The pressure at which the volume per atom of Ti3WSi4 (Pmm2) reaches 14.495 Å³ within 0.030 Å³ is sought. It is determined by PET-OMat-S calculations with UPET. The settings available for runs are limited to 0, 2, 4, 6 and 8 GPa.

The first run, at 8 GPa, gives 14.187 Å³. It is known that pressure lowers the volume per atom. With the current value too low, 4 GPa was therefore chosen next, and 14.513 Å³ was obtained. This result lies within the tolerance of the target value, so no further runs were made.